Using r2SCAN in the unnamed plane-wave code, we search for the biaxial strain in the (110) plane at which the volume per atom of ZrN (rock salt) equals 12.523 Å³, give or take 0.040 Å³. Since calculations could be done at 0, +1.5, +3 and +4.5 % only, the question must be answered among these values.

At 0 %, the starting point, the result is 12.056 Å³. The value so far is too low. Since stretching a crystal usually gives it more volume, the next setting to try is +1.5 %, which gives 12.294 Å³. Drawing a straight line through the last two results, we expect the target near +2.9 %. We therefore run at +3 %, the closest available setting, and obtain 12.535 Å³. This lies within the tolerance, so 12.523 Å³ counts as reached after three runs in total.